### A target density among crystals of two elements

For 10 crystals of two elements, LDA calculations in the unnamed code determine the density one crystal at a time until one matches 6.8 g/cm³ within 0.2 g/cm³.

The table below lists the mean atomic mass of each candidate, which is already known.

```
candidate   structure  mean atomic mass (u)
LiGa3      Cu3Au type                  54.0
BiSb        CsCl type                 165.4
CaZn        rock salt                  52.7
TiCo        CsCl type                  53.4
Cu3Sn            Pmmn                  77.3
AlPt        CsCl type                 111.0
NbRh           P4/mmm                  97.9
PtSn2        fluorite                 144.2
CdO          wurtzite                  64.2
GaSb             Immm                  95.7
```

Earlier results for crystals of two elements show that those with a higher mean atomic mass mostly have a higher density. This guides the choice among the candidates.

The first candidate is Cu3Sn, with a density of 9.6 g/cm³.

The result exceeds the target. We pick CaZn, with a lower mean atomic mass of 52.7 u, and obtain 3.3 g/cm³.

A linear estimate through the last two results gives a mean atomic mass of about 66.4 u for the target. CdO, at 64.2 u, comes closest among those left and yields 6.9 g/cm³.

This crystal meets the target, and the search ends.